Out of 14 crystals that contain sulfur, we want one whose minimum direct gap comes to 1.265 eV, with a tolerance of 0.080 eV. The minimum direct gap is computed with r2SCAN in VASP, one candidate after another. The geometries come from an earlier relaxation with PBE.

Each candidate comes with a known mean atomic mass, listed below.

```
candidate,structure,mean atomic mass (u)
InHgAsS3,Cc,81.1
CsAgH4SO5,Cm,29.7
CdPbS2,R3m,95.9
NaBiS2,Fdd2,74.0
Pb3TeSeS,P3m1,143.4
Mg2TeS,Cm,52.1
ZnHgPb6S8,P2/m,110.4
TlReS4,I4_1/amd,86.5
RuGeS,Pmn2_1,68.6
LiPS3,C2/m,26.8
Pb5Te4S,I4/mmm,157.8
Si3SnS8,C2,38.3
Pb5TeS4,R-3m,129.2
SnPb5Se2S4,C2/m,120.1
```

Earlier results for crystals that contain sulfur show that those with a higher mean atomic mass mostly have a smaller minimum direct gap. We use this to guide the choice.

The search begins with Mg2TeS. Its minimum direct gap is 2.492 eV. Too high. We pick CdPbS2, whose mean atomic mass is higher at 95.9 u, and obtain 1.710 eV. Drawing a straight line through the last two points, we expect the target near a mean atomic mass of 120.8 u. We pick SnPb5Se2S4 (120.1 u), the nearest remaining, and get 0.523 eV. The last two results give a linear estimate of about 105.0 u for the mean atomic mass. Of the crystals still left, ZnHgPb6S8 is closest at 110.4 u. Its result is 1.295 eV. With this result, the crystal we were after has been found.